Matching a desired bulk modulus within a set of crystals that contain aluminium

Our question is which of 12 crystals that contain aluminium has a bulk modulus equal to 194 GPa, within a tolerance of 6 GPa. We answer it by calculating one candidate at a time, with PET-OMAD-S in UPET 0.3.1.

Before we begin, it is helpful to see the volume per atom of each candidate. The values in the table come from earlier calculations.

```
candidate            volume per atom (Å³)
TiAl6W (P4/mmm)                     15.12
Sc2V2AlGaAs2 (P2_1)                 16.18
ZnAl4Pd (I422)                      15.80
Ti2AlRu (P4/mmm)                    14.86
Sc3Al2InN6 (P-1)                    10.50
AlGaInN3 (Cc)                       12.25
Al5GaIn2As6N2 (Cm)                  20.54
Y3Sc2AlN6 (P3m1)                    12.22
AlIn3Sb4 (P3m1)                     33.13
TaNbAl6 (Cmmm)                      15.61
Al3InSb4 (P-43m)                    30.34
TiAlN2 (I-42d)                      11.24
```

Within crystals that contain aluminium, earlier results show that the bulk modulus is mostly lower when the volume per atom is larger. This observation guides the choice that follows.

To begin with, we calculate AlIn3Sb4 and find a bulk modulus of 43 GPa. We are below the target, so we look for a smaller volume per atom. The choice falls on AlGaInN3, with 12.25 Å³, which gives 168 GPa. This is too low, so we next choose a crystal with a smaller volume per atom: Sc3Al2InN6, whose volume per atom is 10.50 Å³. It gives 198 GPa. This crystal meets the target within the tolerance, which concludes the search.